## The share of Te replaced by S at which SrTe (rock salt) reaches the wanted band gap

The band gap of SrTe (rock salt) should come to 3.525 eV, within 0.050 eV. I searched for the share of Te replaced by S that does this, using r2SCAN0 in VASP 6.6.1. The structures were relaxed first, with PBEsol. These calculations used them as they were. Keep in mind that the settings are limited to 0, 25, 50, 75 and 100 %.

The starting point was 50 %, which gave 3.633 eV. That is too high. One run doesn't tell which way to go, so I ran a second one at 0 %. It gave 3.343 eV. Drawing a straight line through the last two points gives about 31 %. The closest I could run was 25 %, which gave 3.516 eV. This lies within the tolerance of the target. The search took three runs.